# Finding a crystal with a wanted minimum direct gap among crystals that contain gallium

Using GPAW with GLLB-SC, the minimum direct gap is calculated for one candidate at a time, to find which of 13 crystals that contain gallium has a value of 1.9 eV, within 0.2 eV. A separate method, PBE, was used to relax the crystal structures before these calculations were made.

Before the search starts, the mean atomic mass of each candidate is known. The values are given below.

```
candidate   structure  mean atomic mass (u)
ScGa2InN4          Pm                  44.4
Ga2O3            R-3c                  37.5
ScGaO3             Cm                  32.5
AlGa2Sb3         P3m1                  88.6
GaP              R-3m                  50.3
YGaH2O4            Pm                  28.1
ScAl2GaN4          Cm                  28.1
ScGa2BN4           Pm                  31.4
Ga2Se3             Cc                  75.3
K2Li3GaO4      P2_1/c                  23.3
AlGaO3             Cm                  28.9
ScAl2Ga3N6       P31m                  32.7
Sc2GaN3         P-3m1                  33.6
```

For crystals that contain gallium, previous calculations suggest that a higher mean atomic mass usually goes together with a smaller value of the minimum direct gap. The search made use of this trend.

The first candidate is Ga2O3, and its minimum direct gap comes out as 4.6 eV.

The value is too high. The next choice is therefore Ga2Se3, which has a higher mean atomic mass of 75.3 u, and its result is 2.0 eV.

This is within the tolerance of the target, so this crystal is the one that was looked for.